A search among crystals that contain silver for a chosen minimum direct gap

Among 12 crystals that contain silver, I looked for one with a minimum direct gap of 4.259 eV, within 0.100 eV, calculating the minimum direct gap with r2SCAN in VASP 6.6.1 for one candidate at a time. The mean atomic mass is already known for every candidate and is listed below:

| candidate | structure | mean atomic mass (u) |
|---|---|---|
| AlAgCl4 | P-42c | 46.1 |
| CdAg2GeS4 | Pmn2_1 | 66.1 |
| GaAgO2 | P6_3/mmc | 52.4 |
| Ag2GePbO4 | Ama2 | 69.9 |
| LaAgO2 | R-3m | 69.7 |
| ZnAg2SnS4 | I-4 | 66.0 |
| CuAg7O4 | R-3m | 73.6 |
| BaAgAs | P6_3/mmc | 106.7 |
| LiTa2AgO6 | Cmmm | 57.3 |
| CoAgO2 | R-3m | 49.7 |
| ScAg3Cl4F2 | I4/mmm | 54.8 |
| YAgO2 | R-3m | 57.2 |

To choose the next candidate, I relied on earlier results for crystals that contain silver: those with a higher mean atomic mass mostly show a smaller minimum direct gap.

The search began with LaAgO2, which gave 3.448 eV. That is too low, so I took a crystal with a lower mean atomic mass next: LiTa2AgO6, with a mean atomic mass of 57.3 u. It gave 1.934 eV. Contrary to the rule of thumb, LiTa2AgO6 moved the result away from the target. The mean atomic mass clearly does not decide the matter alone, and the search went on. As the value was too low, I moved to AlAgCl4, whose mean atomic mass of 46.1 u is lower. It gave 4.238 eV. This crystal is therefore the one sought, found after three runs.